The aim of this part of the work was to locate the biaxial strain in the (001) plane for which the in-plane stress of TiO2 (Fd-3m) equals −1.328 GPa within a tolerance of 0.100 GPa. The calculations were carried out with PBE+U in SIESTA 5.4.2. Since runs are possible only at -2.4, -1.2, +1.2 and +2.4 %, the answer is restricted to these values.

The search started from −1.2 %, which gives a value of −0.648 GPa. It is known that more stretching needs more tensile stress. As the current result was too high, this pointed to −2.4 % as the next setting, and the run there gave −1.299 GPa. The result is thus within the tolerance, and the search concluded after two runs in total.